## Tuning the mean nearest-neighbour distance of CuAuSn2 (Imm2) by strain along [010] under uniaxial stress

Using MACE with MACE-MPA-0, the search determines the strain along [010] under uniaxial stress at which the mean nearest-neighbour distance of CuAuSn2 (Imm2) equals 2.673 Å, within a tolerance of 0.001 Å. The available settings are -1.5, -1, -0.5 and 0 %, and runs at any other setting are not possible.

Starting at 0 %, the workflow obtains 2.688 Å.

The latest result is too high. The next setting is taken from the side indicated by the fact that stretching a crystal usually moves its atoms apart, so the search proceeds to -1 %, where the value is 2.673 Å.

This result lies within the tolerance around the target of 2.673 Å, so the search stops here after two runs.